Control of the lattice parameter c of Co4NiRh (P3m1) by the pressure

Calculations with PBEsol in VASP 6.6.1 locate the pressure at which the lattice parameter c of Co4NiRh (P3m1) comes to 12.087 Å, accepting a deviation of 0.005 Å. We compute this quantity only at 0, 2, 4 and 6 GPa.

The first run, at 0 GPa, gives 12.121 Å.

The value so far is too high. Since pressure usually shortens the lattice parameters, the next run uses 4 GPa, which gives 12.055 Å.

A linear estimate from the last two runs puts the target near 2.1 GPa, so we run at 2 GPa, the closest available setting, and obtain 12.088 Å.

This run satisfies the tolerance and completes the search.